## Screening of crystals of space group P3m1 that contain carbon for a target elastic constant C12

Which of 12 crystals of space group P3m1 that contain carbon has an elastic constant C12 of 41.66 GPa, within 4.00 GPa, is examined here with PET-OMat-S in UPET, the elastic constant C12 being calculated for one candidate at a time. Earlier calculations provide the formation energy for each candidate, as summarized below.

| candidate | formation energy (eV/atom) |
|---|---|
| Zr2TaSiC2 | −0.79 |
| Si5SnC6 | 0.01 |
| Hf2VCN2 | −1.33 |
| SiGe2Sn3C2 | 0.50 |
| HfSi3C4 | −0.11 |
| CrMoCN | −0.24 |
| Zr2NbCN2 | −1.35 |
| TiSnPbC | 0.47 |
| Ti3V5C4 | −0.44 |
| NbSi5C6 | −0.11 |
| Al2CS | −0.47 |
| Ge4SnC | 0.52 |

Earlier results indicate that, within crystals of space group P3m1 that contain carbon, the elastic constant C12 mostly falls as the formation energy rises: those with a higher formation energy have a lower elastic constant C12. The search was directed on this basis.

The search is begun with Hf2VCN2, giving 148.06 GPa.

To lower the result, a crystal with a higher formation energy is selected: CrMoCN (−0.24 eV/atom). Its calculation yields 132.64 GPa.

The result lies above the target. Accordingly, Ge4SnC, whose formation energy of 0.52 eV/atom is higher, is calculated next and gives 42.14 GPa.

This crystal is therefore the one that was sought, and the search was concluded after three runs.